Using PBEsol in VASP, the biaxial strain in the (100) plane was adjusted from run to run to bring the density of Li2TaNbO6 (C2) to 5.15 g/cm³, within 0.01 g/cm³. The available settings are limited to -1, 0, +1 and +2 %.

The search begins at 0 %, which yields 5.35 g/cm³.

The value so far is too high. Since stretching a crystal usually lowers its density, the next run used +2 %, which gave 5.15 g/cm³. This meets the target within the tolerance, and the search finished after two runs.